Search over biaxial strain in the (0001) plane for a wanted volume per atom of RuMo7N8 (P-3m1)

Calculations with PET-OMAD-S in UPET were used to find the biaxial strain in the (0001) plane at which RuMo7N8 (P-3m1) has a volume per atom of 9.66 Å³, within 0.01 Å³. Only -1.5, -1, -0.5 and 0 % are available as settings for these runs.

First, a run at 0 % was made, giving 9.79 Å³.

So far the value is too high. The next setting, -1 %, was picked on the side indicated by the fact that stretching a crystal usually gives it more volume, and it gave 9.66 Å³. The tolerance is met by this value, so the search was concluded.